# What isotropic strain gives MoSi2 (I4/mmm) the shortest interatomic distance we are after

To find the isotropic strain at which MoSi2 (I4/mmm) has a shortest interatomic distance of 2.589 Å (within 0.004 Å), I did a series of PBE runs with the unnamed plane-wave code. We can run at -3, -2.5, -2, -1.5, -1, -0.5, 0, +1, +1.5, +2, +2.5 and +3 %, but not at anything in between or beyond those.

I started at 0 %, which gave 2.597 Å. So far the value had come out too high. As stretching the lattice lengthens the bonds, the sensible next step was −0.5 %, and that run gave 2.588 Å. That falls within the tolerance, so no further runs were needed. Interpolating between the runs, exactly 2.589 Å would be reached at about −0.444 %.